On the thickness of a film with (001) faces needed for a given mean nearest-neighbour distance in WSi2 (I4/mmm)

At which thickness of a film with (001) faces does the mean nearest-neighbour distance of WSi2 (I4/mmm) reach 2.577 Å, within 0.003 Å? Calculations with PET-OMat-S in UPET answer this. Runs could be performed at 3.9, 7.9, 11.8 and 15.7 Å and at no other settings.

To begin with, a run at 11.8 Å gives 2.568 Å. This is too low, and one run does not show which way to go, so a second run is made at 3.9 Å. It gives 2.526 Å. On the opposite side, at 15.7 Å, the value becomes 2.579 Å, the previous step having gone the wrong way. Since this is within the tolerance of the target value, the search was complete after three runs.